Tuning the electron affinity of SnSe2 (single layer) by biaxial strain in its plane

The aim was to find the biaxial strain in its plane at which the electron affinity of SnSe2 (single layer) came to 5.590 eV, within 0.010 eV. The runs used PBE in CP2K 2026.2. Only a fixed set of settings was available for the simulations: 0, +1.5, +3 and +6 %.

The initial run was made at 0 % and gave 5.476 eV. An extreme setting opened the search and produced a value below the target. The next step therefore went the only way left, to +1.5 %, where the result was 5.550 eV.

According to a linear estimate from the last two points, the target lay at about +2.3 %. The run at +3 %, the nearest setting, gave 5.616 eV. Although 5.590 eV fell between the values for +1.5 % and +3 %, neither was within the tolerance, and no setting lay between them. +3 % was the closer, giving 5.616 eV. A straight-line estimate between the pair placed the target at about +2.4 %.